**The thickness of a film with (110) faces at which CoSi2 (fluorite) reaches a target surface energy**

This section records a search for the thickness of a film with (110) faces that brings the surface energy of CoSi2 (fluorite) to 1.876 J/m², with a tolerance of 0.006 J/m². All runs use PBEsol in Quantum ESPRESSO. Calculations are available only at the following settings: 3.8, 5.6, 7.5 and 9.4 Å.

A first calculation at 5.6 Å gives 1.962 J/m².

That exceeds the target, but one point alone does not indicate which way to go. A second run at 3.8 Å gives 1.876 J/m².

The result agrees with the target of 1.876 J/m² within the tolerance, so the search stops here.